## Search among crystals that contain lead for a target band gap

Which of 10 crystals that contain lead has a band gap of 2.6 eV, within 0.1 eV? Candidates are calculated one after another with LDA in Quantum ESPRESSO 7.5.

The formation energy of each candidate is known from earlier calculations and is listed below.

| candidate | structure | formation energy (eV/atom) |
|---|---|---|
| SnPbSb2 | P-6m2 | 0.1238 |
| TaSnPb2O6 | P4/mmm | −2.0031 |
| BaZr2PbO6 | Cmmm | −3.2239 |
| K2WPbF12 | Cmmm | −2.7125 |
| HfSn2Pb3O9 | Cmmm | −2.0655 |
| SnPb2S3 | P-3m1 | −0.5903 |
| ZrHfPb2S6 | Pmc2_1 | −1.2758 |
| Sr3Ti2PbO9 | P-3m1 | −3.0179 |
| HfPbS3 | Pnma | −1.2855 |
| AlCo2Pb2 | P-3m1 | 0.1018 |

In choosing among the candidates, use is made of the observation that, for crystals that contain lead, a higher formation energy mostly goes with a smaller band gap.

A band gap of 0.0 eV is obtained for AlCo2Pb2, the first candidate. Too low. A lower formation energy is chosen next, that of HfSn2Pb3O9 (−2.0655 eV/atom), which yields 2.6 eV. This matches 2.6 eV within the tolerance, so the search is concluded with this crystal.